# Biaxial strain in its plane as a route to a target band gap in In2SeS (single layer)

The question is at which biaxial strain in its plane the band gap of In2SeS (single layer) reaches 1.37 eV, within 0.03 eV. Calculations with PBEsol in GPAW answer it. Calculations are available only at -1.2, 0, +1.2 and +2.4 %, so the answer must be chosen from these settings.

At 0 %, the starting point, the result is 1.79 eV. The value is too high so far, and the direction of change is not yet known, so +1.2 % is tried next. The result is 1.58 eV. A straight line through the two latest results gives about +2.4 % for the target. The nearest available setting, +2.4 %, yields 1.38 eV. With this result inside the tolerance, the search stops.

A complete list of the runs, in the order they were made, appears in the table below.

| strain (%) | band gap (eV) |
|---|---|
| 0 | 1.79 |
| 1.2 | 1.58 |
| 2.4 | 1.38 |